## Finding the biaxial strain in the (010) plane that gives AlGaO3 (C2/m) a chosen density

At what biaxial strain in the (010) plane does the density of AlGaO3 (C2/m) reach 4.47 g/cm³, within 0.01 g/cm³? We answer this with calculations using MACE-MPA-0+D3(BJ) in MACE. Only the following settings are available for runs: 0, +1.2, +2.4 and +3.6 %.

At +1.2 %, the starting point, the result is 4.63 g/cm³. The value so far is too high. Since stretching a crystal usually lowers its density, the next setting should be +3.6 %. The run at +3.6 % gives 4.47 g/cm³. That is within the tolerance, and the search is complete.